Using WC in SIESTA 5.4.2, I went through 10 crystals that contain germanium one at a time to find one with a band gap of 3.7 eV, allowing 0.2 eV. The crystal structures had been relaxed with LDA before these calculations. For every candidate the mean atomic mass was already available, as listed below.

| candidate | structure | mean atomic mass (u) |
|---|---|---|
| Be2Ge2Pb | P4/nmm | 74.10 |
| BeGeAs2 | R3m | 57.87 |
| Be2CdGe2 | P4/nmm | 55.14 |
| Li4SiGe3O10 | P1 | 24.10 |
| LiBe2Ge2 | P4/nmm | 34.04 |
| Li2SiGeO5 | Cc | 21.62 |
| Ge3N4 | P31c | 39.13 |
| Li2Ge2O5 | Ccc2 | 26.57 |
| Si3GeSnC3 | Pm | 38.95 |
| SiGe3 | P6_3mc | 61.49 |

In earlier results for crystals that contain germanium, the band gap was mostly smaller when the mean atomic mass was higher, which I used to pick the next candidate.

My first pick was Li2SiGeO5, with a result of 4.3 eV. The result was above the target, so the next candidate needed a higher mean atomic mass. I chose Li4SiGe3O10 (24.10 u), which gave 3.8 eV. After two runs, Li4SiGe3O10 gave 3.8 eV, which was within tolerance.